Sought is a crystal among 13 crystals of three elements whose maximum zone-centre phonon frequency without LO shift lies within 10.00 cm⁻¹ of 274.65 cm⁻¹. Calculations use PET-OMat-S in UPET, one candidate after another. The bulk modulus of each candidate is known from earlier calculations:

```
candidate	bulk modulus (GPa)
FeCo2Ni (P3m1)	155
TiInN2 (P4/mmm)	191
AlNiCu2 (Cmmm)	142
FePtGe2 (P2_1)	117
TaNb3P4 (C2/m)	166
CoRu3Si8 (Pm-3m)	153
TaAl2Ni (I4/mmm)	139
NbMoN2 (P4/mmm)	304
Y3Sc4N7 (Cm)	170
LuPtBi (half-Heusler)	95
La2Ni5Cu5 (Amm2)	116
NbFeO4 (Cmmm)	184
Co3WSi8 (Cmmm)	152
```

Earlier results for crystals of three elements show that those with a higher bulk modulus mostly have a higher maximum zone-centre phonon frequency without LO shift. This guides the choice of the next candidate.

The search begins with Co3WSi8, which gives 372.23 cm⁻¹.

Since the value is too high, the search moves to a lower bulk modulus. The choice is FePtGe2 (117 GPa), which gives 275.96 cm⁻¹.

Match found. The search is complete after two runs.